In this example we had 10 crystals that contain nitrogen and wanted to find one with an effective hole mass of 0.42 mₑ, within 0.02 mₑ. We calculated the effective hole mass with PBE+D3(BJ) in Quantum ESPRESSO 7.5, one candidate at a time. As a first step, done beforehand, the crystal structures had been relaxed with PBEsol. For each candidate, the band gap was available from earlier calculations, and we gathered these values into the table below.

```
candidate,structure,band gap (eV)
GaN,wurtzite,1.981
B2PN,P-4m2,0.428
B8P3N5,Cm,1.089
Al5GaN6,P31m,3.768
AlN,wurtzite,4.165
B4P3N,P6_3mc,0.760
Sr6SbPN2,P4/mmm,0.338
Mg6SbPN2,P4/mmm,1.194
BN,wurtzite,5.255
Al2GaP2N,Imm2,0.829
```

Among crystals that contain nitrogen, a larger band gap had mostly gone together with a larger effective hole mass in earlier results. This pattern helped us decide which candidate to try.

We started with B8P3N5. Its effective hole mass was 0.33 mₑ. This was too low, so next we chose a crystal with a larger band gap: Mg6SbPN2, whose band gap is 1.194 eV. It gave 0.23 mₑ. Here the rule of thumb failed: the result for Mg6SbPN2 was further from the target than before. Other things besides the band gap played a part, so we went on. We were below the target. Following the rule of thumb, we tried Al5GaN6, whose band gap of 3.768 eV is larger. The result was 0.64 mₑ. A straight line through the last two results put the target at a band gap of about 2.387 eV. Of the candidates left, GaN came nearest (1.981 eV), and it gave 0.42 mₑ. The value lay within the tolerance, so this crystal was the one, and the search was complete after four runs.